Searching crystals that contain gallium for a given volume per atom

The runs below search 11 crystals that contain gallium for one whose volume per atom is 21.0 Å³, allowing 0.5 Å³ either way. Each run covers one candidate and uses PET-OMAD-S in UPET 0.3.1. The following table shows the mean atomic mass of all candidates, known in advance.

```
candidate,structure,mean atomic mass (u)
AlGa2InO6,R3,37.7
Al2Ga3BN6,Cm,29.8
Ga4AsP3,P-4m2,55.8
AlGa2SbN4,P3m1,43.0
Al3GaPN3,P3m1,28.0
Ga3P2N,P3m1,47.5
AlGaIn2P4,P-4m2,56.3
Ga2In3BN6,Amm2,48.2
Sc7GaN8,Cmmm,31.0
Ga3In4Sb7,R3m,108.6
AlGa2InP4,Amm2,50.6
```

For crystals that contain gallium, the mean atomic mass and the volume per atom have mostly risen together in earlier results. Those with a higher mean atomic mass tend to have a larger volume per atom, and this guides the choice.

First, Al2Ga3BN6 is calculated. Its volume per atom is 10.1 Å³. Too low, so the next choice is AlGaIn2P4, whose mean atomic mass is higher (56.3 u). The result is 22.7 Å³. A linear estimate from the last two results places the target near a mean atomic mass of 52.7 u. The closest remaining candidate is AlGa2InP4, at 50.6 u. It gives 21.5 Å³. The target is met by AlGa2InP4, with a result of 21.5 Å³. This took three runs.